Target: a mean nearest-neighbour distance of 2.5997 Å for W3MoSi5Ge3 (P4mm), within 0.0010 Å. Setting: biaxial strain in the (001) plane. Method: PBEsol in VASP. Runs can be done only at -1.2, 0, +1.2 and +2.4 %, and at no other settings.

Run one is at 0 % and comes out at 2.6084 Å. This is too high, and the right direction is not yet known. At -1.2 %, the second run gives 2.6120 Å. The last two runs, joined by a straight line, suggest about +2.9 %. At +2.4 %, the nearest setting on offer, the result is 2.5893 Å. A linear estimate from the last two runs points to about +0.8 %. The closest setting we can use is +1.2 %, and it gives 2.5990 Å. This is close enough to 2.5997 Å, and the search ends.